Among 13 crystals that contain tantalum, the aim was to find one whose formation energy is -3.488 eV/atom, give or take 0.100 eV/atom. Each candidate was calculated in turn with r2SCAN, using VASP. For each candidate, the mean nearest-neighbour distance is known from earlier work, and I've listed it below.

| candidate | structure | mean nearest-neighbour distance (Å) |
|---|---|---|
| Ta2Co9Mo | R3m | 2.4575 |
| TaVAl2O8 | P2 | 1.8434 |
| TaNbN2 | Pmm2 | 2.2202 |
| TaVPC | P-6m2 | 2.2183 |
| Sr2LaTaO6 | P4/mmm | 2.2472 |
| TaW4Mo3 | Cmmm | 2.7338 |
| La2TaNbO8 | C2 | 1.9816 |
| LuScTaNbO8 | P2 | 1.9580 |
| TaNbWC3 | I4mm | 2.1907 |
| TaNbC2 | Cm | 2.2236 |
| Ba2TaAsO6 | Fm-3m | 2.1982 |
| TiTaNb2Re4 | P2_1/m | 2.7116 |
| TiTaNbN3 | C2/m | 2.1441 |

Within crystals that contain tantalum, earlier results point to a higher formation energy for those with a larger mean nearest-neighbour distance in most cases, so I used that as a guide.

1. The first candidate was TaVPC, with a formation energy of -0.083 eV/atom.
2. That is too high, so the next candidate had a smaller mean nearest-neighbour distance: LuScTaNbO8, at 1.9580 Å. It gave -3.475 eV/atom.

This crystal fits the target, so no further candidates needed checking.